### Finding the biaxial strain in the (001) plane that gives Zn2Cd2TeSe3 (Cm) a wanted band gap

The question is which biaxial strain in the (001) plane gives Zn2Cd2TeSe3 (Cm) a band gap of 0.736 eV, to within 0.010 eV, and it is answered by r2SCAN calculations in GPAW. Calculations are available only at -4.5, -3, -1.5 and 0 %, so the answer has to be chosen from among these settings.

We begin at −4.5 % and obtain 0.600 eV.

We started at one end of the available settings, and the value there is too low. Only the settings on the opposite side can help, so the next run uses −3 % and yields 0.707 eV.

The last step went the right way but not far enough, so the next run is at −1.5 %, further on. It gives 0.781 eV.

Although 0.736 eV falls between the results for the neighbouring settings −3 % and −1.5 %, neither of them comes within the tolerance, so the search ends without a match. Of the two, −3 % comes closest with 0.707 eV, and interpolating linearly between them puts the target near −2.4 %.

The table below lists every run described above, in the order in which it was carried out.

| strain (%) | band gap (eV) |
|---|---|
| −4.5 | 0.600 |
| −3 | 0.707 |
| −1.5 | 0.781 |